### Finding the pressure that gives KBr (CsCl type) a target refractive index

At which pressure does the refractive index of KBr (CsCl type) reach 1.79, within 0.01? Calculations with PBEsol in ABINIT 10.8.3 answer this. Calculations are available only at the following settings: 0, 2, 4 and 8 GPa.

We start at 8 GPa and obtain 1.84.

Starting at an extreme setting gave a value above the target. The remaining candidates therefore all lie on one side, and 2 GPa is tried next. The result is 1.76.

The linear estimate from the last two runs is about 4.2 GPa. We take 4 GPa, the nearest setting available, and obtain 1.79.

Here the result meets the tolerance, and the search ends.